Finding the biaxial strain in the (001) plane that gives Al2CdTe4 (I-4) a chosen density

The density of Al2CdTe4 (I-4) is to be brought to 5.36 g/cm³, within 0.01 g/cm³, by choosing the biaxial strain in the (001) plane. LDA calculations in VASP are used. Calculations are available only at -3, -1.5, 0, +1.5 and +3 %.

A first calculation at 0 % yields 5.21 g/cm³. The last result was too low. In general, stretching a crystal usually lowers its density. This led to −1.5 % as the next setting, with a result of 5.28 g/cm³. A straight line through the last two runs reaches the target at about −3.2 %. The nearest available setting is −3 %. It gives 5.36 g/cm³. This is within the tolerance, and the search ended.